We searched 10 crystals that contain arsenic for a mean nearest-neighbour distance of 2.399 Å (within 0.009 Å). The mean nearest-neighbour distance of each candidate was computed in turn with PET-OMAD-S in UPET 0.3.1.

Below, the candidates are listed together with their known mean atomic mass.

\begin{tabular}{lr}
\hline
candidate & mean atomic mass (u) \\
\hline
In2AsP (Pmm2) & 83.9 \\
GaInBiAs (R3m) & 117.1 \\
Ga5Sb4As (P4/mmm) & 91.1 \\
AlGaAsP (Pmm2) & 50.7 \\
In6AsPN4 (P3m1) & 70.9 \\
In2AsP (P-4m2) & 83.9 \\
AlIn5As3P3 (Pm) & 76.6 \\
Zn4Cu4AsP3 (P-43m) & 57.0 \\
InAs (wurtzite) & 94.9 \\
AlSbAsP (R3m) & 63.7 \\
\hline
\end{tabular}

We are guided by earlier results for crystals that contain arsenic, in which a higher mean atomic mass mostly came with a larger mean nearest-neighbour distance. Calculating In2AsP (P-4m2) first, we find a mean nearest-neighbour distance of 2.576 Å. To bring the result down, we pick a crystal with a lower mean atomic mass, namely AlSbAsP (63.7 u), and obtain 2.480 Å. Being above the target, this calls for a candidate with a lower mean atomic mass. Zn4Cu4AsP3, at 57.0 u, gives 2.421 Å. A linear estimate from the two latest results points to a mean atomic mass around 54.5 u, and AlGaAsP (50.7 u) is the nearest candidate still left. It gives 2.400 Å. This is close enough to 2.399 Å to satisfy the tolerance, and we take this crystal as the result.